Calculations with PBE+D3 in GPAW were made for one candidate after another, to find among 9 crystals of three elements one with a minimum direct gap of 1.0 eV within 0.1 eV. The crystal structures had been relaxed beforehand with PBE.

The candidates and their known values of mean atomic mass were as follows.

```
candidate  structure  mean atomic mass (u)
ZnCdTe2         P3m1                   108
In5AsP4         Imm2                    77
GaInN2          R-3m                    53
GeSnC14        P-4m2                    22
Si3SnO8         P2/m                    28
ZnSn2O5         Cmcm                    48
Al5GaN6         P31m                    24
Al3BAs4           Pm                    49
BAsO4            I-4                    25
```

In earlier results for crystals of three elements, those with a higher mean atomic mass had mostly shown a smaller minimum direct gap. The candidates were selected on this basis.

1. The search started with In5AsP4, for which the result was 0.2 eV.
2. The value lay below the target. GaInN2, with a lower mean atomic mass of 53 u, was calculated next and gave 0.5 eV.
3. Since the value was below the target, the search moved to a lower mean atomic mass with ZnSn2O5, at 48 u, which gave 1.0 eV.

With this result, the crystal that had been sought was found after three runs.